The pressure is varied until the minimum direct gap of Zn3SeS2 (P6_3mc), calculated with LDA in Quantum ESPRESSO 7.5, lies within 0.020 eV of 1.705 eV. All structures had first been relaxed, using PBEsol. The choice is limited to 0, 2, 4, 6 and 8 GPa, since runs are possible only there.

The search starts at 0 GPa, which gives 1.428 eV. Too low at the end of the range: the first run leaves only one side to search. Running 4 GPa next gives 1.620 eV.

A linear estimate from the last two runs puts the target near 5.8 GPa. The closest available setting is 6 GPa, which gives 1.705 eV. That is close enough to 1.705 eV. The search needed three runs in all.